### Finding a crystal with a wanted bulk modulus among crystals of space group P4/nmm

Among 9 crystals of space group P4/nmm, which reaches a bulk modulus of 40 GPa to within 1 GPa? Calculations with UPET at the PET-OMat-S+D3(BJ) level, one crystal at a time, decide it. The table lists the formation energy of each candidate, taken from earlier calculations.

```
candidate  formation energy (eV/atom)
RbCdP                         −0.3411
CsCdP                         −0.3537
KCdP                          −0.3676
CaLiSb                        −0.9753
ZnSe                          −0.4997
SrCaH4                        −0.6017
CsMgSb                        −0.5834
TiBrCl                        −1.2024
RbMgSb                        −0.5699
```

Following earlier results for crystals of space group P4/nmm, in which a higher formation energy mostly came with a lower bulk modulus, the choice is made accordingly.

1. The search begins with CsMgSb, at 21 GPa.
2. Below the target, hence TiBrCl next, whose formation energy of −1.2024 eV/atom is lower. Result: 55 GPa.
3. By a straight line through the last two results, the target lies at a formation energy of about −0.9293 eV/atom. The closest remaining crystal, CaLiSb (−0.9753 eV/atom), gives 41 GPa.

The result is within tolerance, so this is the crystal sought, and the search ends after three runs.